## Screening films that contain silicon by ionisation energy

Using WC in GPAW 26.7.0, candidates among 10 films that contain silicon are calculated one by one until one has an ionisation energy within 0.10 eV of 8.18 eV. The crystal structures were relaxed beforehand with another method, r2SCAN.

Given data: the band gap of every candidate, taken from earlier calculations.

```
candidate        crystal structure              film  band gap (eV)
Al2SiGeO7(010)                  Cm             7.8 Å          2.946
LiSi2N3(110)                Cmc2_1             4.6 Å          3.296
HfSiC2(11-20)                 P3m1            10.1 Å          1.306
BeSiAs2(110)                 I-42d             7.5 Å          0.505
CdSiTeC(11-20)                 R3m             7.8 Å          0.710
TiSiO4(010)                 Pmc2_1            15.3 Å          3.122
SiC(10-10)                wurtzite  10.7 Å, H-capped          2.616
SiO2(0001)                  P3_221             7.3 Å          3.894
Si3GeSn2(11-20)               P3m1   4.1 Å, H-capped          1.976
SiGeO4(010)                   Cmmm             6.1 Å          2.632
```

Since earlier results for films that contain silicon mostly pair a larger band gap with a higher ionisation energy, this trend directs the search. For HfSiC2(11-20), the first candidate, the calculation gives 3.82 eV. Below the target: a larger band gap is needed, and LiSi2N3(110), at 3.296 eV, gives 5.19 eV. The result lies below the target, so SiO2(0001), whose band gap is larger at 3.894 eV, is tried. It gives 8.20 eV. Match found. The search is complete after three runs.